The question was what thickness of a film with (100) faces brings the work function of Sc4AlN5 (C2/m) to 3.496 eV, give or take 0.010 eV. I searched for the answer with PBE in Quantum ESPRESSO 7.5. Of all the settings, only 4.5, 9.1, 13.6 and 18.2 Å are open to me for runs.

I began with 9.1 Å, which gave 3.360 eV. This was too low. To see which way the value moves, I ran 4.5 Å as well and got 3.495 eV. That falls within the tolerance, so I did not need further runs. It took two runs in all.